Choice of strain along [100] under uniaxial stress for a required volume per atom in ReWMo2S8 (Pmm2)

The volume per atom of ReWMo2S8 (Pmm2) depends on the strain along [100] under uniaxial stress. Target: 17.942 Å³, tolerance 0.010 Å³. Each run is an r2SCAN+D3(BJ) calculation in VASP 6.6.1. Runs are possible at 0, +1, +2 and +3 % only.

Run 1 at +2 % gives 18.041 Å³. Current result: too high. From physics, stretching a crystal usually gives it more volume. So the search moves to 0 %. Result: 17.858 Å³. The last two points, joined by a straight line, hit the target near +0.9 %. Next run: +1 %. Result: 17.948 Å³. That meets the target of 17.942 Å³ within the tolerance. No further runs are needed.